This section asks what shear strain between [001] and [100] brings the mean nearest-neighbour distance of AlGa2P3 (Imm2) to 2.3981 Å. A tolerance of 0.0010 Å applies, and the calculations use GFN1-xTB in tblite 0.8.0. The accessible settings are limited to 0, +2.25, +4.5 and +6.75 %.

At 0 %, the first calculation gives 2.4055 Å.
The opening run, at an outermost setting, returned a value above the target. All remaining candidates lie on one side of it. The search continues with +2.25 %, which gives 2.3984 Å.
With this value the target is reached within the tolerance. The search is complete.